## A crystal with the target band gap among crystals that contain nitrogen

To find which of 10 crystals that contain nitrogen has a band gap of 3.6 eV within 0.1 eV, I calculated the candidates one by one with PBE+D3 in SIESTA 5.4.2. Earlier calculations provide the mean nearest-neighbour distance for each candidate, as listed in the following table.

```
candidate          mean nearest-neighbour distance (Å)
Al5P4N (Imm2)                                    2.198
GaInN2 (P3m1)                                    2.019
CdSiN2 (R3m)                                     1.845
GaInN2 (Pmc2_1)                                  2.022
AlBPN (P-6m2)                                    1.841
Mg3Si2SnN6 (P31m)                                1.857
Si3N4 (P6_3/m)                                   1.745
ZnSiN2 (Pna2_1)                                  1.823
GaIn3N4 (P-43m)                                  2.071
GaAgBrN (R3m)                                    2.183
```

Earlier results for crystals that contain nitrogen show that those with a larger mean nearest-neighbour distance mostly have a smaller band gap. I used this to guide the choice of the next candidate.

The first candidate is GaAgBrN, whose band gap comes out as 0.0 eV. Because this is too low, I picked ZnSiN2 next, with a smaller mean nearest-neighbour distance (1.823 Å). The calculation yields 3.6 eV. That is within the tolerance of the target, and I stopped the search at this crystal.